### Finding the biaxial strain in the (0001) plane that gives Al6AsP5 (P3m1) a set volume per atom

At which biaxial strain in the (0001) plane does the volume per atom of Al6AsP5 (P3m1) come to 21.16 Å³, within 0.05 Å³? We find out with PBEsol in VASP 6.6.1. Only a fixed set of settings is available: -1, 0, +1 and +2 %.

Run one uses 0 % and yields 20.86 Å³. Our current result is too low. Because stretching a crystal usually gives it more volume, we choose +2 % next. That run gives 21.47 Å³. The last two runs give a linear estimate of about +1.0 %. We choose +1 %, the closest setting, and find 21.16 Å³. The result is within the tolerance, so no further run is needed.